We want to find, among 13 crystals that contain gold, one with a transverse speed of sound of 0.77 km/s give or take 0.04 km/s. Each candidate is calculated in turn using UPET 0.3.1 with PET-OMAD-S.

We already have the mean atomic mass of all candidates. Here it is:

\begin{tabular}{lrr}
\hline
candidate & structure & mean atomic mass (u) \\
\hline
InAu2Pd & P3m1 & 153.79 \\
SrAuGe3 & I4mm & 100.50 \\
In4Au & Ccce & 131.25 \\
CaAuAs & half-Heusler & 103.99 \\
Mg2AgAu & P4/mmm & 88.36 \\
Al2CuAu & P2/m & 78.62 \\
Au2Se & Pn-3m & 157.64 \\
InAu2Bi3 & P4/mmm & 189.28 \\
InCuAu2 & P3m1 & 143.08 \\
Mg2AlGaAu4 & P-3m1 & 116.65 \\
Mg4AgAu3Sb4 & P-43m & 106.92 \\
AuSbS2 & R-3m & 95.71 \\
AlAuTe2 & R-3m & 119.79 \\
\hline
\end{tabular}

The search draws on a trend seen in earlier results for crystals that contain gold: a higher mean atomic mass mostly comes with a lower transverse speed of sound.

Our first calculation is for Mg4AgAu3Sb4, with a result of 1.60 km/s.

Too high, so we pick a candidate with a higher mean atomic mass. Au2Se has 157.64 u and gives 0.88 km/s.

We need to come down, so we try InAu2Bi3, whose mean atomic mass of 189.28 u is higher. The calculation gives 0.80 km/s.

That matches 0.77 km/s within the tolerance, so this crystal is the one, found after three runs.